Which pressure gives Hf3Ti3C4 (P3m1) a density of 9.679 g/cm³, to within 0.040 g/cm³? This is determined by calculations with PET-OMAD-S in UPET 0.3.1. The choice of setting is restricted to 0, 4, 8, 12 and 16 GPa.

Run 1, at 0 GPa: 8.854 g/cm³. The result so far is too low, and pressure raises the density. This points to 4 GPa. Result: 9.090 g/cm³.

Still short of the target in the same direction, so the next run is at 8 GPa. It gives 9.309 g/cm³. From the last two runs, a linear estimate gives roughly 14.8 GPa. The closest setting that can be used is 16 GPa. It yields 9.700 g/cm³. This matches the target within tolerance. Four runs in total.